Using SevenNet-l3i5 in SevenNet, we determined the biaxial strain in the (0001) plane required for the volume per atom of GaInS3 (R32) to equal 20.732 Å³ within 0.030 Å³. Runs are available at -0.8, 0, +0.8 and +1.6 % and at no other settings.

An initial calculation at 0 % returned 20.947 Å³. The current result was too high, and given that stretching a crystal usually gives it more volume, the appropriate next setting was -0.8 %. This run returned 20.747 Å³. The result is within the tolerance, and no further runs were needed. In total the search took two runs.